Out of 11 crystals of space group P4/mmm, we want the one with a mean nearest-neighbour distance of 2.19 Å, within 0.03 Å. Calculations use LDA in SIESTA and treat one candidate at a time. As a guide we use the mean atomic mass, known for all candidates and listed below.

```
candidate  mean atomic mass (u)
Al2CuIr                   77.43
Mg2SnPI3                  82.71
MgZn3Sb2S                 70.86
Al4CuRh                   45.73
Mn2FeNi                   56.10
CaMgF4                    23.40
NbFePb2O6                 65.91
Mn2AuSi                   83.73
AlCuRh2                   74.09
Nb2SnPbO6                 60.77
Pb2TeS                   143.51
```

In earlier work on crystals of space group P4/mmm, crystals with a higher mean atomic mass mostly had a larger mean nearest-neighbour distance. We rely on this trend, within crystals of space group P4/mmm, to pick the next candidate.

Starting with Mg2SnPI3, we find a mean nearest-neighbour distance of 2.90 Å.

That is too high, so the next candidate has a lower mean atomic mass: CaMgF4, with 23.40 u. It gives 2.19 Å.

That makes it the crystal we set out to find.